The biaxial strain in the (110) plane at which the Fermi velocity of HfN (rock salt) attains 11.291 ×10⁵ m/s, within 0.020 ×10⁵ m/s, was located by means of r2SCAN calculations in the unnamed plane-wave code. Runs are available at -3.6, -2.4, -1.2 and 0 % and at no other settings.

The search started at 0 %, where the value obtained was 11.128 ×10⁵ m/s. An extreme setting was used for the first run, and its value fell short of the target. The remaining candidates therefore all lay to one side of it. Moving to -2.4 % gave 11.285 ×10⁵ m/s. The result is within the tolerance, and no further runs were needed. In total the search took two runs.